The mean nearest-neighbour distance of K2TaNbO6 (P4/mmm) is to be brought to 2.1810 Å, within 0.0004 Å, by adjusting the shear strain between [110] and [001]. Each run is a PET-OMat-S calculation in UPET. Runs can be performed only at 0, +1.5, +3 and +4.5 %.

The initial run is made at +3 % and gives 2.1781 Å. With the value too low and only one run available, the direction is unknown, and a second run at +4.5 % returns 2.1752 Å. A straight line through the last two runs reaches the target at about +1.5 %. The nearest available setting, +1.5 %, gives 2.1810 Å. That result lies within the tolerance, and the search is complete.